Which of 12 crystals of space group P6/mmm has a bulk modulus of 278.92 GPa, within 7.00 GPa? To answer this, candidates are calculated one after another with LDA in VASP. The table below lists the volume per atom of every candidate, taken from earlier calculations.

\begin{tabular}{lr}
\hline
candidate & volume per atom (Å³) \\
\hline
MgB2 & 9.23 \\
RbC8 & 12.90 \\
Ti & 15.80 \\
HfB2 & 9.56 \\
In2Ni3Au & 15.84 \\
NbB2 & 8.96 \\
Zr & 21.63 \\
MgTiB4 & 8.76 \\
Hf & 20.63 \\
TiB2 & 8.22 \\
AlB2 & 8.30 \\
BaLi5 & 26.64 \\
\hline
\end{tabular}

Among crystals of space group P6/mmm, a larger volume per atom has mostly come with a lower bulk modulus in earlier results. The search used this to decide which candidate to try. The first calculation, for Zr, gives 107.85 GPa. This is too low, so a crystal with a smaller volume per atom is next: MgB2, whose volume per atom is 9.23 Å³. It gives 161.36 GPa. Because this is too low, we move to a smaller volume per atom and calculate AlB2, whose volume per atom is 8.30 Å³. This gives 199.67 GPa. The result is below the target, so we choose a crystal with a smaller volume per atom, namely TiB2 (8.22 Å³). It gives 280.30 GPa. This crystal meets the target within the tolerance, which ended the search after four runs.